Among 11 crystals of four elements, one with a maximum zone-centre phonon frequency without LO shift of 638.41 cm⁻¹ ± 20.00 cm⁻¹ is sought. Each candidate is calculated in turn, using PET-OMat-S in UPET. Earlier calculations give the following values of mean nearest-neighbour distance for the candidates.

```
candidate    structure  mean nearest-neighbour distance (Å)
PtIrRuMo3         Amm2                                 2.74
HgPb4Te4Se         R3m                                 3.11
Ta2PtWSi4           Pm                                 2.51
La2MnAlO6          R-3                                 2.04
BaCaHf2O6       P4/mmm                                 2.24
CaAl2GeO6        Fm-3m                                 2.03
Al4TeSeS2           Pm                                 2.39
Sc2GaBBi4         P3m1                                 2.69
Fe2Ni2Pd3Pt       Amm2                                 2.61
HfCoNiSi2        I-4m2                                 2.38
Nb2WCN2           Amm2                                 2.22
```

For crystals of four elements, earlier results indicate that maximum zone-centre phonon frequencies without LO shift mostly fall as mean nearest-neighbour distances rise. Candidates are chosen accordingly.

Candidate 1, HgPb4Te4Se: maximum zone-centre phonon frequency without LO shift 123.08 cm⁻¹.

The value is too low. Al4TeSeS2, with a smaller mean nearest-neighbour distance of 2.39 Å, comes next and gives 444.48 cm⁻¹.

Below target. CaAl2GeO6, whose mean nearest-neighbour distance is smaller at 2.03 Å, gives 763.50 cm⁻¹.

By a linear estimate from the last two results, the target lies at about 2.17 Å in mean nearest-neighbour distance. Next is Nb2WCN2 (2.22 Å): 634.41 cm⁻¹.

This is the crystal that was sought. The search ends.